This entry follows a search among 9 crystals of four elements for an effective hole mass of 0.411 mₑ, to within 0.020 mₑ. Each candidate was calculated in turn with AM05+U in VASP 6.6.1. Previous calculations already provide the minimum direct gap for all candidates. They are collected in the table.

| candidate | structure | minimum direct gap (eV) |
|---|---|---|
| Zn3HgSe2S2 | P3m1 | 0.94 |
| Mg2Zn2SeS3 | P3m1 | 2.26 |
| Zn3CdSe2S2 | P3m1 | 1.59 |
| ScGaCu2O4 | P-3m1 | 2.07 |
| ZrTiPb2O6 | P4/mmm | 2.03 |
| Zn2Pb2SeS3 | P3m1 | 1.20 |
| Zn2Cd2SeS3 | P3m1 | 1.44 |
| Zn2Hg2SeS3 | P3m1 | 0.40 |
| GaCuSeS | Cc | 1.17 |

Within crystals of four elements, the minimum direct gap and the effective hole mass have mostly risen together in earlier results: a larger minimum direct gap, a larger effective hole mass. That helps decide where to look.

The search begins with Zn3HgSe2S2, which gives 0.335 mₑ. Since the value is too low, the next candidate should have a larger minimum direct gap. That is GaCuSeS, at 1.17 eV, and it yields 0.303 mₑ. Contrary to the rule of thumb, GaCuSeS took the value further from the target. The minimum direct gap is evidently not the only factor, so the search carries on. Since the value is too low, the next candidate should have a larger minimum direct gap. That is Zn2Cd2SeS3, at 1.44 eV, and it yields 0.397 mₑ. That settles it: Zn2Cd2SeS3 gives 0.397 mₑ, close enough to 0.411 mₑ, after three runs.